This entry documents a search for the share of Se replaced by Te at which In4Se3S (Pm) attains a volume per atom of 33.4 Å³ (tolerance 0.2 Å³), using MACE-MPA-0+D3(BJ) in MACE 0.3.16. Results exist for the settings 0, 33.3, 66.7 and 100 % only. Intermediate settings were not computed.

The search begins at 66.7 %, where the result is 31.9 Å³. The result lies below the target. To establish the direction, a second calculation is performed at 100 %, which yields 33.4 Å³. This is within the tolerance, and the search ends here.